Volume per atom of ZnTe (zinc blende) as a function of strain along [111] under uniaxial stress

At which strain along [111] under uniaxial stress does the volume per atom of ZnTe (zinc blende) reach 28.421 Å³, within 0.030 Å³? PBEsol calculations in Quantum ESPRESSO 7.5 are used to find out. Calculations are available only at 0, +1, +2 and +3 %.

Starting from 0 % gives 27.880 Å³.

The value so far is too low. Since stretching a crystal usually gives it more volume, the next run uses +2 %, which gives 28.233 Å³.

By a linear estimate, the target lies at about +3.1 %. The next run uses +3 %, the nearest available, and gives 28.405 Å³.

That matches the target of 28.421 Å³ within the tolerance, and the search stops here.